Calculations with optB88-vdW (VASP) were run on one candidate after the other to find which of 9 crystals of space group I4/m has a minimum direct gap of 2.53 eV, with a tolerance of 0.10 eV. All crystal structures were relaxed beforehand with PBEsol. For each candidate, the known mean atomic mass is given in the following table.

```
candidate  mean atomic mass (u)
Sr2ZrSnO6                  48.1
ZrSnPb2O6                  72.0
B2Te5                      94.2
Sr2HfTiO6                  49.8
Sr2TiSnO6                  43.8
Sr2ZrTiO6                  41.0
Ca2ZrSnO6                  38.6
Ga2Te5                    111.1
In2Te5                    123.9
```

In earlier results for crystals of space group I4/m, a higher mean atomic mass usually came with a smaller minimum direct gap. Candidates were selected with this in mind.

To begin, Ga2Te5 is taken, giving a minimum direct gap of 0.71 eV. Since the value is below the target, the next choice is ZrSnPb2O6, whose mean atomic mass is lower at 72.0 u. The result is 2.52 eV. Because this result lies within the tolerance, this crystal is the one sought, identified after two runs.